Here's a search for the biaxial strain in the (001) plane at which Ga4SbAs2P (P-42m) has a mean nearest-neighbour distance of 2.497 Å (tolerance 0.001 Å). All runs are PBE, done in VASP. Keep in mind that runs are only possible at 0, +1, +2 and +3 %, so the answer has to be one of those settings.

The first setting tried is 0 %, which gives 2.478 Å.

As the value is too low and stretching a crystal usually moves its atoms apart, the search shifts to +2 %. That run gave 2.497 Å. That sits within the tolerance of the target, so no further runs are needed. Total: two runs.